This search goes through 15 crystals that contain zirconium, one at a time, until one shows a volume per atom of 13.83 Å³ within 0.40 Å³. Method: r2SCAN in VASP.

The mean atomic mass is already known for every candidate and is listed below.

```
candidate	mean atomic mass (u)
Zr2HfTiO8 (Cmmm)	45
Zr3W3C5 (Cm)	80
ZrH (P4_2/mmc)	46
ZrFe2Sn (Heusler)	80
Zr3SiO8 (P-43m)	36
ZrHfS4 (I-4m2)	66
ZrHf2TiO8 (Pmmm)	52
Zr3HfO8 (P-43m)	48
ZrTi2WSi4 (Pmm2)	60
ZrHfCN (P4/mmm)	74
ZrHf2Ti2O10 (R3m)	47
ZrIn2PbO6 (R32)	62
Zr2NbCN2 (I4mm)	53
Sr2ZrHfO6 (P2_1/c)	54
Zr4Ti4Ag3Hg (I4mm)	90
```

In crystals that contain zirconium, mean atomic mass is a useful guide, since earlier results mostly pair a higher mean atomic mass with a larger volume per atom.

The search begins with Zr4Ti4Ag3Hg, whose volume per atom is 19.42 Å³. Since the value is too high, ZrHfS4 is tried next for its lower mean atomic mass of 66 u. It gives 23.75 Å³. The result for ZrHfS4 moved away from the target, against the rule of thumb, so the mean atomic mass is not all that counts. The search goes on. Since the value is too high, Zr3SiO8 is tried next for its lower mean atomic mass of 36 u. It gives 10.61 Å³. A straight line through the last two results puts the target at a mean atomic mass of about 43 u. Of those left, Zr2HfTiO8 comes nearest (45 u) and gives 12.14 Å³. A linear estimate from the last two results points to a mean atomic mass near 55 u. The closest remaining candidate is Sr2ZrHfO6, at 54 u, which gives 13.75 Å³. Found after five runs: this crystal is within the tolerance of the target value.